Searching crystals that contain sulfur for a wanted mean nearest-neighbour distance

The task is to find which of 9 crystals that contain sulfur has a mean nearest-neighbour distance of 2.394 Å, within 0.010 Å. For this, the mean nearest-neighbour distance of one candidate after another is calculated with N12, using VASP.

The following table lists the mean atomic mass of each candidate, which is already known.

| candidate | structure | mean atomic mass (u) |
|---|---|---|
| SrS2 | Immm | 50.6 |
| Al2AgAuS4 | I-4 | 60.9 |
| BaPdS3 | P6_3/mmc | 68.0 |
| AgGaS2 | I-42d | 60.4 |
| LiCu2SbS4 | I-42m | 48.0 |
| CuInS2 | I-42d | 60.6 |
| CdSnPbS3 | P3m1 | 89.1 |
| BaS2 | Immm | 67.2 |
| CaS2 | Immm | 34.7 |

From earlier results it is known that, for crystals that contain sulfur, the mean nearest-neighbour distance is mostly larger when the mean atomic mass is higher. This rule, which is limited to crystals that contain sulfur, is followed here. A value of 2.817 Å is obtained for CdSnPbS3, the first candidate. The value is too high. The next candidate is therefore SrS2, whose mean atomic mass of 50.6 u is lower, and 2.395 Å is found for it. The target, 2.394 Å, is met within the tolerance, so the search ends with this crystal after two runs.